Selection of a crystal with a target band gap from sheets that contain tellurium

To find which of 11 sheets that contain tellurium has a band gap of 0.74 eV within 0.04 eV, calculations with PBEsol+D3 in SIESTA were carried out candidate by candidate. The candidates are listed below together with their mean nearest-neighbour distance, as determined in earlier calculations.

| candidate | form | mean nearest-neighbour distance (Å) |
|---|---|---|
| Bi2Sb2Te3Se3 | 2 layers | 2.914 |
| AlGa10InTe10Se2 | single layer | 2.546 |
| In2TeSe | single layer | 2.737 |
| GaInTe2 | turned 180°, Te over a hollow | 2.681 |
| Sn4Te3SeS4 | 2 layers | 2.716 |
| Bi2Te3 | 2 layers | 3.096 |
| Ga5InTe5Se | single layer | 2.565 |
| BiSbTe3 | single layer | 3.052 |
| AlGa5Te5Se | single layer | 2.529 |
| Ga2TeSe | 2 layers | 2.500 |
| GaTe | 2 layers | 2.550 |

Among sheets that contain tellurium, a larger mean nearest-neighbour distance has been found in earlier results to go mostly with a smaller band gap, and the choice of candidates was guided accordingly.

The first candidate is Sn4Te3SeS4, whose band gap was calculated as 0.00 eV.

This result is too low, so a candidate with a smaller mean nearest-neighbour distance was taken next: AlGa5Te5Se, with a mean nearest-neighbour distance of 2.529 Å. It gave 1.48 eV.

The two most recent results, joined by a straight line, point to a mean nearest-neighbour distance of roughly 2.623 Å. GaInTe2, with 2.681 Å, is the nearest remaining candidate, and its calculation gave 0.75 eV.

This crystal is thus the one that was looked for, and no further candidates were calculated.